## Candidates among crystals of space group Pm for a specified density of states near the Fermi level

Question: which of 14 crystals of space group Pm reaches a density of states near the Fermi level of 0.49 states/eV per atom, within 0.01 states/eV per atom? I compute candidates one by one using PBE+D3(BJ) in VASP 6.6.1. Earlier calculations supply the following volumes per atom for the candidates.

```
candidate     volume per atom (Å³)
HfVSe3S                      20.81
HfMoS4                       18.74
TiVSe3S                      19.01
TaPtAs2I2                    24.85
HfSnP2Cl2                    21.84
HfSnP2I2                     27.58
Hf2Te2SeS                    25.87
TaPtTe2Se2                   23.20
Al2In2Te3Se3                 26.95
ZrHfTe3Se3                   25.78
GaAsSe2S2                    20.70
ZrSnTe2Se2                   28.57
TaPtAs2Cl2                   20.75
HfSnP2Br2                    24.55
```

Within crystals of space group Pm, earlier results link a larger volume per atom to a lower density of states near the Fermi level in most cases. I let this steer the search. The search begins with Al2In2Te3Se3, with a density of states near the Fermi level of 0.09 states/eV per atom. That is too low, so I turn to a crystal with a smaller volume per atom: HfMoS4, at 18.74 Å³. It gives 0.54 states/eV per atom. The linear estimate from the last two runs is a volume per atom near 19.65 Å³. The closest remaining candidate is TiVSe3S, at 19.01 Å³. It gives 0.53 states/eV per atom. Above the target, so the next candidate should have a larger volume per atom. TaPtAs2Cl2, at 20.75 Å³, gives 0.29 states/eV per atom. Below the target, so the next candidate should have a smaller volume per atom. GaAsSe2S2, at 20.70 Å³, gives 0.49 states/eV per atom. That puts it within the tolerance of the target, so this is the crystal sought, found after five runs.